Our aim is to tune the strain along [010] under uniaxial stress until the uniaxial stress of Si2GeO6 (C2) equals 0.8 GPa within 0.1 GPa, with every step computed using PBE in CP2K. The calculations, however, can only be carried out at -1, -0.5, +0.5 and +1 %, and at no other settings.

At -0.5 %, the initial run gives a value of -0.3 GPa.

The result up to this point is too low. It is known that more stretching needs more tensile stress, so the setting has to be shifted accordingly, and with +1 % the calculation gives 0.7 GPa. With this result inside the tolerance, the search stops, having taken two runs in total.